Searching crystals of four elements for a target effective hole mass

Goal: find which of 13 crystals of four elements comes to an effective hole mass of 1.466 mₑ, within 0.090 mₑ. I ran r2SCAN in the unnamed plane-wave code, one candidate after another.

For each candidate, the minimum direct gap from earlier calculations is as follows.

| candidate | structure | minimum direct gap (eV) |
|---|---|---|
| CaZnBiF | P4/nmm | 0.5 |
| Rb4CdAsP | R3m | 1.0 |
| Mg2AlAgS4 | I-42m | 3.2 |
| Ti2GeSnO8 | Immm | 2.0 |
| Y2Sc2InN5 | C2/m | 1.6 |
| HfCd2SnO6 | R3 | 2.6 |
| Al3Ga2InSb6 | P3m1 | 0.3 |
| Al5Ga3Sb4As4 | Cm | 0.4 |
| Hf2InPt2Sb | I-42d | 1.0 |
| Sc3AlGa2N6 | Cm | 2.6 |
| LuScNb2O8 | I-4m2 | 4.1 |
| ZnCdSb2O7 | Imma | 1.6 |
| MgAlGaSe4 | I-4 | 2.9 |

Among crystals of four elements, a larger minimum direct gap has mostly gone with a larger effective hole mass in earlier results, so I let that guide which candidate to try. The first candidate is MgAlGaSe4, and its effective hole mass comes out as 0.659 mₑ. To bring the value up I chose LuScNb2O8, with a larger minimum direct gap (4.1 eV). It gives 1.433 mₑ. This crystal is the match, and the search is finished after two runs.